# Finding a crystal with a chosen volume per atom among crystals of space group P3m1 that contain sulfur

Our task is to find, among 11 crystals of space group P3m1 that contain sulfur, a crystal with a volume per atom of 21.72 Å³, within 0.30 Å³. Each candidate gets its own r2SCAN calculation in VASP. We start with what we have, the mean atomic mass of every candidate:

```
candidate	mean atomic mass (u)
ZnHgS2	82.5
Mg8TeSe3S4	42.9
Zn2HgSeS2	79.1
Zn3Be2HgS6	50.6
Zn8TeSe3S4	63.5
MgPb2Se2S	104.8
ZnPbS2	84.2
MgCd7Se2S6	72.6
MgCd2SnS4	62.0
Sn3TeSeS	99.1
Hg6Se5S	135.9
```

We lean on a trend from earlier results. In crystals of space group P3m1 that contain sulfur, the ones with a higher mean atomic mass mostly show a larger volume per atom, and that tells us where to look.

The first candidate is Zn2HgSeS2, which gives 22.56 Å³. The result is above the target, so we go for a lower mean atomic mass. With Zn8TeSe3S4, at 63.5 u, we get 21.80 Å³. So this is the crystal we are looking for, and we stop after two runs.